**Finding a crystal with a chosen maximum zone-centre phonon frequency without LO shift among crystals that contain germanium**

Among 12 crystals that contain germanium, I want one whose maximum zone-centre phonon frequency without LO shift is 389 cm⁻¹, within 20 cm⁻¹. I run PET-OMAD-S in UPET 0.3.1, one candidate after another. I start from the mean nearest-neighbour distances calculated earlier for each candidate.

| candidate | mean nearest-neighbour distance (Å) |
|---|---|
| ScAuGe (half-Heusler) | 2.683 |
| Ir6Si2Ge (P-6) | 2.402 |
| GeO2 (P3_121) | 1.752 |
| CsRbGeI3Br3 (C2) | 2.875 |
| VPdGe (P4/nmm) | 2.536 |
| LiLaGeP2 (Pmmm) | 2.598 |
| GaCu6Ge (Pmm2) | 2.555 |
| Si3Ge9Sn4 (P3m1) | 2.484 |
| CaNi2Ge2 (I4/mmm) | 2.492 |
| Si5Ge7P16 (P1) | 2.283 |
| HfSi2Ge2C (Cm) | 2.096 |
| Si5GeP8 (Pm) | 2.241 |

I rely on a trend seen in earlier results for crystals that contain germanium: a larger mean nearest-neighbour distance usually means a lower maximum zone-centre phonon frequency without LO shift.

The first calculation, for ScAuGe, gives 230 cm⁻¹. Below target. The next choice is Si3Ge9Sn4, with a smaller mean nearest-neighbour distance of 2.484 Å, giving 367 cm⁻¹. That is below the target. Next is Ir6Si2Ge, with a smaller mean nearest-neighbour distance of 2.402 Å. Result: 414 cm⁻¹. The search did not find the crystal. I expect its mean nearest-neighbour distance to be between 2.402 Å and 2.484 Å, given the results so far and the rule that guided the search. No untried candidate lies in that window. The nearest was Si3Ge9Sn4, at 367 cm⁻¹.